# Selecting among films with (010) faces by their ionisation energies

This search targets an ionisation energy of 6.24 eV (within 0.10 eV) among 13 films with (010) faces. I calculate candidates one by one with PBEsol in Quantum ESPRESSO 7.5. I start from the band gap values of the candidates, known from earlier calculations and collected in the following table.

```
candidate         crystal structure                    film  band gap (eV)
Ba2Bi2Se3O2(010)               C2/m                   8.3 Å            1.5
Mg4ZnO5(010)                   Immm                   6.3 Å            2.7
Al2GaAs2P(010)                 Imm2                  11.9 Å            1.0
Ga4InAs2P3(010)                  Cm                   4.0 Å            1.7
B4PN3(010)                       Cm                   6.5 Å            0.8
K4NaCl5(010)                   Immm                   9.2 Å            4.9
AlGaIn4N6(010)                   Cm                   5.1 Å            0.3
ZnCd3Se3S(010)                   Cm                  10.4 Å            1.5
TiO2(010)                    P2_1/c                   7.3 Å            1.9
Sc2InN3(010)                   Immm                   9.1 Å            1.1
ZrGeO4(010)                    Cmmm                   6.7 Å            1.9
Ca2ClF3(010)                      –  7 Å, Cl at the surface            6.0
MgCd2C3N6(010)                 C2/m                   5.2 Å            2.3
```

I guide the selection by a trend seen in earlier results for films with (010) faces: a larger band gap mostly comes with a higher ionisation energy.

I start with MgCd2C3N6(010), whose ionisation energy comes out as 5.09 eV. With the result below the target, I move to Mg4ZnO5(010), whose band gap of 2.7 eV is larger. The calculation gives 4.97 eV. With Mg4ZnO5(010), the value moved away from the target. Evidently the band gap is not the only factor at play. Since the value is too low, the next candidate should have a larger band gap. I take K4NaCl5(010) (4.9 eV), which yields 6.25 eV. This crystal matches the target of 6.24 eV within the tolerance, so it is the one I was looking for. The search took three runs.